## Which of the crystals that contain zirconium has the required bulk modulus

We look among 15 crystals that contain zirconium for one with a bulk modulus of 138.67 GPa, to within 6.00 GPa. Each candidate is calculated separately with PBE in SIESTA 5.4.2.

The table below lists the volume per atom of each candidate, taken from earlier calculations.

```
candidate	structure	volume per atom (Å³)
ZrAs	rock salt	20.51
ZrHf	R-3m	22.91
ZrIr3	Cu3Au type	15.73
ZrPtGe	half-Heusler	19.96
ZrCdCu2	Heusler	16.32
ZrC	rock salt	13.09
Zr3SnC4	P-43m	16.70
Ba2ZrPbO6	Fm-3m	15.85
ZrCu2Hg	Heusler	16.16
ZrNiSn	half-Heusler	19.39
ZrAlCu2	Heusler	15.22
ZrAl2Cu	P4/nmm	16.83
ZrNbCl6	Fm-3m	29.80
ZrN	NiAs type	12.20
LuZrHf2	Pmm2	23.82
```

Among crystals that contain zirconium, a larger volume per atom has mostly gone with a lower bulk modulus in earlier results, and this guides which candidate to try next.

We start with ZrC. It gives 222.96 GPa. To bring the value down toward the target, we try a larger volume per atom. ZrNiSn, at 19.39 Å³, gives 126.05 GPa. Too low. We move to a crystal with a smaller volume per atom, namely ZrAl2Cu (16.83 Å³), which gives 101.93 GPa. With ZrAl2Cu, the value moved further from the target, which the rule of thumb did not predict. Volume per atom alone is not enough, so we keep searching. To bring the value up toward the target, we try a smaller volume per atom. ZrIr3, at 15.73 Å³, gives 280.16 GPa. The last two results, joined by a straight line, indicate a volume per atom of about 16.60 Å³. The next candidate is therefore Zr3SnC4, whose volume per atom of 16.70 Å³ is closest, and the calculation gives 134.17 GPa. Zr3SnC4, at 134.17 GPa, is close enough to 138.67 GPa, and the search ends.